**A crystal with a given band gap among crystals that contain gallium**

The task is to find, among 13 crystals that contain gallium, a crystal whose band gap is 3.7 eV within 0.2 eV. Each candidate is calculated in turn with HSEsol, using VASP. The geometries are those obtained by relaxing each crystal with PBEsol. Known values of the mean atomic mass for the candidates are listed here.

| candidate | structure | mean atomic mass (u) |
|---|---|---|
| Ga2SbN | P3m1 | 68.80 |
| AlGa3Sb4 | Cc | 90.40 |
| Ga2O3 | R3m | 37.49 |
| ScAl2Ga3N6 | P31m | 32.68 |
| AlGaCu2O4 | P-3m1 | 35.97 |
| Ga2In2As3P | R3m | 78.10 |
| AlGa3Ag4O8 | R-3m | 49.73 |
| Ga2SiGeO7 | Cm | 32.01 |
| AlGa2N3 | P6_3mc | 34.74 |
| Al3GaO6 | R3 | 24.67 |
| Ga3InSb4 | P-43m | 101.38 |
| Al3GaInAs5 | Cm | 64.01 |
| GaInO3 | P6_3/mmc | 46.51 |

Earlier results hold a useful trend for crystals that contain gallium. Their band gaps mostly fall as their mean atomic masses rise, so a higher mean atomic mass points to a smaller band gap, and this guides the choice.

The first candidate is ScAl2Ga3N6, with a band gap of 4.0 eV.

Too high, so we move to a higher mean atomic mass. For AlGaCu2O4, with 35.97 u, the result is 2.9 eV.

The result is too low. With a lower mean atomic mass of 34.74 u, AlGa2N3 is next and gives 3.8 eV.

That meets the tolerance. The search ends here after three runs.